**Search for a target band gap among crystals of space group Pm**

I go through 14 crystals of space group Pm one by one, calculating the band gap with GLLB-SC in GPAW 26.7.0, until one is within 0.2 eV of 2.8 eV. The geometries come from an earlier relaxation with LDA.

I already have the mean atomic mass for each of them:

| candidate | mean atomic mass (u) |
|---|---|
| ZrHfTi2O8 | 41 |
| SnH5CI2BrN2 | 41 |
| Mg3Cd4HgS8 | 61 |
| ZrHf2TiO8 | 52 |
| Zn5Cd2HgS8 | 63 |
| Ge2SiN4 | 33 |
| Mg3Cd4HgTe8 | 109 |
| Ta2VSbO10 | 50 |
| Mg3Cd4HgSe8 | 85 |
| Zn5CdHg2Te8 | 116 |
| Ta3VO10 | 54 |
| MgCd2HgTe4 | 120 |
| Si5GeN8 | 23 |
| Zn5Cd3S8 | 58 |

My choice follows earlier results for crystals of space group Pm, in which a higher mean atomic mass mostly came with a smaller band gap.

For Zn5Cd2HgS8, the first candidate, the band gap is 2.5 eV.

The result is too low. Next is Zn5Cd3S8, with a mean atomic mass of 58 u, which is lower. It gives 3.1 eV.

Above target, so I go to Mg3Cd4HgS8, with a higher mean atomic mass of 61 u, and get 2.8 eV.

This crystal meets the target of 2.8 eV, and the search is over.